Aim: a crystal among 14 crystals that contain nitrogen with an effective electron mass of 0.324 mₑ, within 0.020 mₑ. Method: TPSS in VASP 6.6.1, one candidate at a time.

From earlier calculations I already have the band gap for every candidate:

```json
[
  {"candidate": "AlBN2", "structure": "Pca2_1", "band gap (eV)": 4.59},
  {"candidate": "KYMgN2", "structure": "P-4m2", "band gap (eV)": 1.11},
  {"candidate": "Al5InN6", "structure": "P3m1", "band gap (eV)": 1.28},
  {"candidate": "GaInN2", "structure": "Pmc2_1", "band gap (eV)": 0.33},
  {"candidate": "Ca2NCl", "structure": "R-3m", "band gap (eV)": 2.40},
  {"candidate": "YScInN3", "structure": "P3m1", "band gap (eV)": 1.20},
  {"candidate": "Al2In3BN6", "structure": "P31m", "band gap (eV)": 0.68},
  {"candidate": "YInN2", "structure": "R-3m", "band gap (eV)": 1.53},
  {"candidate": "Si4GePbN8", "structure": "R3m", "band gap (eV)": 0.94},
  {"candidate": "AlB5N6", "structure": "R3", "band gap (eV)": 5.24},
  {"candidate": "ScGaN2", "structure": "R-3m", "band gap (eV)": 1.47},
  {"candidate": "YGaN2", "structure": "P-4m2", "band gap (eV)": 0.39},
  {"candidate": "InAlN2", "structure": "P3m1", "band gap (eV)": 0.79},
  {"candidate": "ScInN2", "structure": "R-3m", "band gap (eV)": 1.92}
]
```

For crystals that contain nitrogen, earlier results show the band gap and the effective electron mass mostly rising together: a larger band gap, a larger effective electron mass. I choose the candidates with this in mind. The first candidate is Al2In3BN6, which gives 0.123 mₑ. Too low. The next candidate has a larger band gap: ScInN2 (1.92 eV). The result is 0.689 mₑ. From a straight line through the previous two points, I expect the target at a band gap of roughly 1.12 eV. I calculate KYMgN2 (1.11 eV), the nearest one left, and obtain 0.319 mₑ. With this crystal the target is met, and I end the search after three runs.